The share of Nb replaced by Ta at which Nb3W3C5 (Cm) attains a prescribed density

The density of Nb3W3C5 (Cm) is to be brought to 14.18 g/cm³, within 0.20 g/cm³, by choosing the share of Nb replaced by Ta. Calculations use PBEsol in GPAW 26.7.0. Only the settings 0, 33.3, 66.7 and 100 % are available for calculation.

At 33.3 %, the first run yields 12.93 g/cm³.

This value is too low. One run does not show which way to move, so a second run is made at 66.7 %. It gives 14.14 g/cm³. This is within the tolerance. The search is complete.